This record follows a search for the volume per atom that brings the pressure of HfGe (CsCl type) to −11 GPa, within 2 GPa. All runs used PBEsol in VASP. Results can be looked up for the settings 17.994, 18.353, 18.736 and 21.453 Å³, but not for any intermediate setting.

A first calculation at 18.736 Å³ yields −5 GPa.

Given that the value is too high and that a smaller volume means a higher pressure, the appropriate next setting is 21.453 Å³. It yields −15 GPa. No setting reaches the target. The neighbouring settings 18.736 Å³ and 21.453 Å³ give results on either side of −11 GPa, but neither is within the tolerance. The closer one is 21.453 Å³, with −15 GPa. A straight line between the two results reaches −11 GPa at about 20.37 Å³.